We want the thickness of a film with (0001) faces at which VSi2 (P6_222) has a surface energy of 2.346 J/m², give or take 0.004 J/m². The runs below use PBEsol in Quantum ESPRESSO. For this one, runs can be done at 4.2, 6.3, 8.4 and 10.5 Å and nowhere in between.

I started at 8.4 Å, which gives 2.415 J/m². Too high, but a single run doesn't show the trend. A second run at 6.3 Å gives 2.411 J/m². That step went the right way but not far enough, so the next run is further on, at 4.2 Å. It gives 2.347 J/m². That meets the target within the tolerance, and the search ends here.